Aim: among 12 crystals that contain thallium, find one with a formation energy of -0.5956 eV/atom (tolerance 0.0700 eV/atom). Each candidate is calculated in turn with PBE, using Quantum ESPRESSO.

Known mean atomic mass for all candidates:

<table>
<tr><th>candidate</th><th>structure</th><th>mean atomic mass (u)</th></tr>
<tr><td>MgTl2N2</td><td>R-3m</td><td>92.22</td></tr>
<tr><td>AlTl3</td><td>P-6m2</td><td>160.03</td></tr>
<tr><td>TlBi2</td><td>P6/mmm</td><td>207.45</td></tr>
<tr><td>TlAgTe</td><td>Pnma</td><td>146.62</td></tr>
<tr><td>Na4Tl3Cu</td><td>P-4m2</td><td>96.08</td></tr>
<tr><td>GaIn2Tl2Sb5</td><td>Imm2</td><td>131.69</td></tr>
<tr><td>Sc2TlBi3</td><td>P-6m2</td><td>153.54</td></tr>
<tr><td>Tl2BrCl</td><td>P4mm</td><td>131.03</td></tr>
<tr><td>LiTlF4</td><td>R-3m</td><td>47.89</td></tr>
<tr><td>YTlSeO</td><td>Pmm2</td><td>97.06</td></tr>
<tr><td>TiTl2As2S6</td><td>P-3</td><td>72.62</td></tr>
<tr><td>TlCuC2O6</td><td>R-3</td><td>38.79</td></tr>
</table>

Past results for crystals that contain thallium: where the mean atomic mass is higher, the formation energy is mostly higher too. Choosing candidates on that basis.

Began with MgTl2N2 and got 0.3118 eV/atom. Too high, so next a crystal with a lower mean atomic mass: TlCuC2O6 (mean atomic mass 38.79 u), which gives -1.0285 eV/atom. A straight line through the last two results puts the target at a mean atomic mass of about 56.05 u. Nearest of those left is LiTlF4, at 47.89 u, and it gives -2.1133 eV/atom. LiTlF4 breaks the rule of thumb, moving away from the target. So the mean atomic mass does not settle the matter by itself. Carrying on. Result below target. Next candidate TiTl2As2S6, whose mean atomic mass of 72.62 u is higher. It gives -0.5486 eV/atom. This crystal meets the target of -0.5956 eV/atom. Search ended after four runs.